Using the unnamed code with LDA, we change the uniaxial strain along z for GaCuSe2 (chalcopyrite) until its band gap lies within 0.01 eV of 0.24 eV. Only -3, -2.25, -1.5, -0.75 and 0 % are available as settings for the runs.

Starting point: 0 %, giving 0.17 eV. The first run used an end setting of the range and its result was too low, so only settings on one side remain. The next is −1.5 %, which gives 0.22 eV. A straight line through the last two runs reaches the target near −2.10 %. The nearest available setting is −2.25 %, which gives 0.25 eV. The result is close enough to 0.24 eV, and the search ends here.